The aim is to find the biaxial strain in the (001) plane that brings the minimum direct gap of Si3Ge2SnN8 (Pm) to 2.61 eV with a tolerance of 0.02 eV. Calculations are carried out at the PBEsol level in GPAW. The search is restricted to the discrete settings 0, +1.2, +2.4 and +3.6 %.

The first calculation, at +2.4 %, gives 2.38 eV. The value so far is below the target. To establish the direction of change, a second run is made at 0 %, returning 2.60 eV. Agreement with 2.61 eV is thus achieved within the tolerance, concluding the search after two runs.